Which of 13 crystals that contain bromine reaches an elastic constant C12 of 16.38 GPa, within 1.00 GPa? To answer this, I computed the elastic constant C12 of one candidate at a time with PET-OMat-S in UPET 0.3.1. Earlier calculations provide the formation energy for each of the candidates. These values are collected in the table below.

```
candidate          structure  formation energy (eV/atom)
KYBr2Cl2                 R3m                       -2.12
Na5BrCl4              I4/mmm                       -1.90
Ca3AsBr3               Pm-3m                       -1.87
Cs2HgPbBr6            P4/mmm                       -1.28
La3ScBr3               Pm-3m                       -1.02
ZrBrCl                P4/nmm                       -1.09
Cs2ZnPbBr6            P4/mmm                       -1.36
ScV2BrN2               P-6m2                       -0.96
La5Pb3Br            P6_3/mcm                       -0.88
CsSnBr3     cubic perovskite                       -1.37
La3MnBr3               Pm-3m                       -1.14
WSBr                   F-43m                       -0.62
Rb2CuPbBr6             Fm-3m                       -1.19
```

Earlier results for crystals that contain bromine show that those with a higher formation energy mostly have a higher elastic constant C12. I used this trend to guide the choice of candidates.

I began with Cs2HgPbBr6 and found an elastic constant C12 of 8.04 GPa.

This is too low, so I turned to a crystal with a higher formation energy: La3ScBr3, whose formation energy is -1.02 eV/atom. It gave 16.62 GPa.

With this result inside the tolerance, I identified this crystal as the one sought.